Calculations with PBEsol in VASP are used to find out at which biaxial strain in the (001) plane the mean nearest-neighbour distance of BaSrHfSnO6 (P4_2/mmc) equals 2.201 Å, within 0.004 Å. Only the following settings are available for runs: -4.5, -3, -1.5 and 0 %.

The first run, at 0 %, gives 2.224 Å.

At this stage the value is too high. Physics helps with the next step: stretching a crystal usually moves its atoms apart. We therefore choose -1.5 %, which gives 2.200 Å.

This result is close enough to the target of 2.201 Å, and we stop here after two runs.